Target: a density of 6.153 g/cm³ for KLaRu2O6 (Amm2), within 0.020 g/cm³. Calculations with MACE-MPA-0+D3(BJ) in MACE search over biaxial strain in the (001) plane. Runs can be made at 0, +1.5, +3 and +4.5 % and at no other settings.

At 0 %, the result is 6.382 g/cm³. Because stretching a crystal usually lowers its density, a value that is too high points to +3 %. That setting gives 6.210 g/cm³. A linear estimate from the last two runs puts the target near +4.0 %. The closest setting, +4.5 %, yields 6.122 g/cm³. The target of 6.153 g/cm³ lies between the results for +3 % and +4.5 %, the two neighbouring settings, and is matched by neither within tolerance, so no setting is found. +4.5 % is closest, with 6.122 g/cm³. A linear estimate between them gives about +4.0 %.